# Which of the crystals of space group I-4 has the wanted maximum zone-centre phonon frequency without LO shift

The search covers 11 crystals of space group I-4 and seeks a maximum zone-centre phonon frequency without LO shift of 422 cm⁻¹, within 30 cm⁻¹. Each step is one PET-OMat-S calculation in UPET 0.3.1.

Earlier calculations give the volume per atom of each candidate:

| candidate | volume per atom (Å³) |
|---|---|
| Zn4HgTe5 | 30.86 |
| Si4GeC5 | 10.80 |
| HfC5N8 | 9.13 |
| CdCuAgSiSe4 | 24.66 |
| ZnSi2GeN4 | 11.53 |
| HfGe5N8 | 12.36 |
| GeSnSe4 | 32.20 |
| AlGaCu2S4 | 18.91 |
| Hf2NbVO8 | 11.01 |
| MgAg2SiTe4 | 31.99 |
| HfSi5N8 | 10.68 |

For crystals of space group I-4, a larger volume per atom has mostly gone with a lower maximum zone-centre phonon frequency without LO shift in earlier results, and the choice follows this. First candidate: Hf2NbVO8, with 761 cm⁻¹. The result is above the target. A larger volume per atom is needed, so AlGaCu2S4 (18.91 Å³) comes next and gives 419 cm⁻¹. This matches the target of 422 cm⁻¹, so this crystal is the one sought. The search ends after two runs.